The aim is to identify which of 11 crystals of space group P6_3mc has an elastic constant C44 of 18.01 GPa, within 2.00 GPa. The elastic constant C44 is calculated for one candidate at a time with PBEsol in VASP.

Earlier calculations provide the mean nearest-neighbour distance for every candidate, as shown below.

```json
[
  {"candidate": "Ga4SbP3", "mean nearest-neighbour distance (Å)": 2.3937},
  {"candidate": "Ga4SbN3", "mean nearest-neighbour distance (Å)": 2.0625},
  {"candidate": "NaHgP", "mean nearest-neighbour distance (Å)": 2.6263},
  {"candidate": "MgZnCdTe3", "mean nearest-neighbour distance (Å)": 2.7119},
  {"candidate": "Ga4SbAs3", "mean nearest-neighbour distance (Å)": 2.4778},
  {"candidate": "NaSnAs", "mean nearest-neighbour distance (Å)": 2.8071},
  {"candidate": "LiTlGe", "mean nearest-neighbour distance (Å)": 2.7750},
  {"candidate": "VAlC2", "mean nearest-neighbour distance (Å)": 1.9012},
  {"candidate": "SnC", "mean nearest-neighbour distance (Å)": 2.1783},
  {"candidate": "LiRuN", "mean nearest-neighbour distance (Å)": 2.0553},
  {"candidate": "Hg2SeS", "mean nearest-neighbour distance (Å)": 2.5754}
]
```

In earlier results for crystals of space group P6_3mc, the mean nearest-neighbour distance and the elastic constant C44 mostly move in opposite directions: a larger mean nearest-neighbour distance goes with a lower elastic constant C44. This trend is used in selecting the next candidate. The search begins with SnC, giving 75.77 GPa. To bring the value down, the search moved to a larger mean nearest-neighbour distance: NaSnAs, with 2.8071 Å, gave 12.91 GPa. Joining the last two results by a straight line, the target corresponds to a mean nearest-neighbour distance of approximately 2.7561 Å. The calculation for LiTlGe, the nearest remaining candidate at 2.7750 Å, gave 17.79 GPa. The value falls within the tolerance, so the search was stopped at this crystal.